Finding a target change in volume per atom among yttrium-doped crystals

Among 16 yttrium-doped crystals, which one has a change in volume per atom of −1.6 % to within 0.2 %? We calculate the change in volume per atom with r2SCAN in the unnamed code, taking one candidate at a time.

Earlier calculations provide the distance to the site's neighbours of every candidate. These values are collected in the following table.

```
candidate   crystal structure                                                              defect  mean distance to neighbours (Å)
Zr3HfO8                 I-42m                                           Y-doped, cell of 48 atoms                            2.249
ThWB4                    Cmmm                                           Y-doped, cell of 24 atoms                            2.887
ZrO2                 P4_2/nmc                                           Y-doped, cell of 24 atoms                            2.276
Au5Sn                     R32                                           Y-doped, cell of 24 atoms                            2.987
SrCu2O3                  Pmmn                                           Y-doped, cell of 48 atoms                            2.439
Sc4Zn2CuIr               R-3m                                           Y-doped, cell of 32 atoms                            2.929
CeCo2Si2               I4/mmm                                           Y-doped, cell of 25 atoms                            3.078
Sr2GeO4                  Ama2                                           Y-doped, cell of 28 atoms                            2.204
LaNiO3                   R-3c                                           Y-doped, cell of 40 atoms                            2.529
ThGa2                  P6/mmm                                           Y-doped, cell of 24 atoms                            3.225
SrNb3O6                   R3m                                           Y-doped, cell of 70 atoms                            2.588
SrC2                   I4/mmm                                           Y-doped, cell of 24 atoms                            2.749
MgZn2O3                 I-4m2  Y-doped, −2.4% biaxial strain in the (001) plane, cell of 30 atoms                            2.132
CaRuO3                 P6_322                                           Y-doped, cell of 30 atoms                            2.294
ScAl2InN4                 I-4                                           Y-doped, cell of 32 atoms                            2.218
SrTiO3       cubic perovskite                                           Y-doped, cell of 40 atoms                            2.125
```

We know from earlier results that, within yttrium-doped crystals, a larger distance to the site's neighbours usually comes with a smaller change in volume per atom, and we let this guide the choice.

Our first calculation is for Y-doped CaRuO3, and the result is −0.7 %. Since the value is too high, we choose Y-doped SrCu2O3, which has a larger distance to the site's neighbours of 2.439 Å. The calculation yields −1.5 %. This is close enough to the target of −1.6 %, so this is the crystal we set out to find.